# Finding the biaxial strain in its plane that gives InTe (single layer) a chosen band gap

The task is to find the biaxial strain in its plane that brings the band gap of InTe (single layer) to 1.43 eV, within 0.03 eV. Each run is an LDA calculation in FLEUR MaX-R8.1. Before these calculations, all structures had been relaxed with PBE. Only the settings -1, 0, +1 and +2 % are open to us.

At 0 %, the first run yields 1.24 eV. We are below the target. To learn the direction, a second run is needed. At +1 % it gives 1.07 eV. The last two runs define a straight line. That line hits the target at roughly −1.1 %. The run at −1 %, the nearest setting, gives 1.42 eV. This falls within the tolerance. No further runs are needed.